This search sought the strain along [100] under uniaxial stress giving MoSi2C3 (Imm2) a volume per atom of 11.47 Å³, within 0.01 Å³. All runs used MACE-MPA-0 with MACE 0.3.16. Runs were possible only at -2.25, -1.5, -0.75 and 0 %.

Run 1 was made at -0.75 % and gave 11.42 Å³.

The value so far was too low. Since stretching a crystal usually gives it more volume, the next run used 0 %, which gave 11.47 Å³.

The result fell inside the tolerance, so no further runs were made. The search took two runs.